The question here is at which biaxial strain in the (010) plane the volume per atom of CrNiPdPt (P2/m) reaches 13.442 Å³, within 0.020 Å³. Calculations with PBEsol in VASP are used to answer it. Only the settings -1.6, -0.8, 0, +0.8 and +1.6 % can be used for the calculations.

A first run at 0 % gives 13.298 Å³. So far the result is too low. It is known that stretching a crystal usually gives it more volume, and this points to +1.6 % as the next setting. That run gives 13.568 Å³.

The straight line through the last two points crosses the target at about +0.85 %. Running at +0.8 %, the closest available setting, gives 13.428 Å³. This meets the tolerance, and no further runs are needed.

For reference, all runs are collected in the following table in the order they were made.

```
strain (%),volume per atom (Å³)
0,13.298
1.6,13.568
0.8,13.428
```